Objective: a density of 6.33 g/cm³ ± 0.08 g/cm³ among 8 crystals of space group P-1 that contain oxygen. Method: CHGNet 0.3.0 in the chgnet package, one candidate per run. Candidates and their known mean atomic masses:

| candidate | mean atomic mass (u) |
|---|---|
| TaNbV2O8 | 41.98 |
| NaMnO2 | 27.48 |
| SiGe2SnO8 | 35.00 |
| TaVO5 | 44.56 |
| ZrHfTi2O8 | 41.12 |
| LiMnO2 | 23.47 |
| AlPbH2O2F3 | 36.13 |
| MnCuO2 | 37.62 |

Guiding rule, from earlier results for crystals of space group P-1 that contain oxygen: the mean atomic mass and the density mostly rise together, so a higher mean atomic mass points to a higher density.

TaNbV2O8 is calculated first and gives 6.03 g/cm³. The value falls short of the target. Next is TaVO5, which has a higher mean atomic mass (44.56 u). Result: 6.31 g/cm³. The search ends here with this crystal. Total: two runs.